Calculations with PBE in VASP 6.6.1 are carried out at several values of the shear strain between [100] and [001] until the mean nearest-neighbour distance of KAlF4 (I-4m2) lies within 0.0008 Å of 1.8835 Å. Runs can be performed only at 0, +1.5, +3 and +4.5 %.

Starting at 0 %, one obtains 1.8929 Å. At the extreme setting used first, the value was too high. This leaves only the settings on one side to be tried. The run at +3 % gives 1.8857 Å.

The straight line through the two most recent results meets the target at about +3.9 %. The nearest possible setting is +4.5 %, and it gives 1.8815 Å. Settings +3 % and +4.5 %, which are neighbours, give results either side of 1.8835 Å, and neither lies within the tolerance, so no setting is found. The closest result is that of +4.5 %, namely 1.8815 Å. A straight-line estimate puts the target at about +3.8 %.